Among 12 crystals that contain tin, we looked for one with a formation energy of −2.0187 eV/atom, allowing 0.1000 eV/atom, and evaluated the candidates one by one with r2SCAN-L in VASP 6.6.1.

The candidates and their known mean atomic mass are as follows.

| candidate | structure | mean atomic mass (u) |
|---|---|---|
| IrSn | P6/mmm | 155.5 |
| CaCu2Sn2 | I4/mmm | 80.9 |
| Si3SnO8 | P3 | 27.6 |
| Ag3Sn | P6_3/mmc | 110.6 |
| Sn7C | P-43m | 105.4 |
| Rh7Sn | Fm-3m | 104.9 |
| Co2IrSn3 | Cmmm | 111.0 |
| ZnSnO3 | R-3 | 46.4 |
| Re3Sn | Pm-3n | 169.3 |
| Ag3Sn | Imm2 | 110.6 |
| SnSiO4 | P6_3 | 35.1 |
| Ga2CdSnAs4 | I-42m | 83.8 |

For crystals that contain tin, earlier results show a higher formation energy mostly where the mean atomic mass is higher, so this trend guides the search.

Starting with Si3SnO8, we obtain −2.4524 eV/atom. Too low, so a higher mean atomic mass was needed next. ZnSnO3, with a mean atomic mass of 46.4 u, yields −1.6748 eV/atom. The last two results, taken on a straight line, call for a mean atomic mass near 38.1 u, and the best match remaining, SnSiO4 with 35.1 u, gives −2.0783 eV/atom. At −2.0783 eV/atom, SnSiO4 meets the target, which completes the search.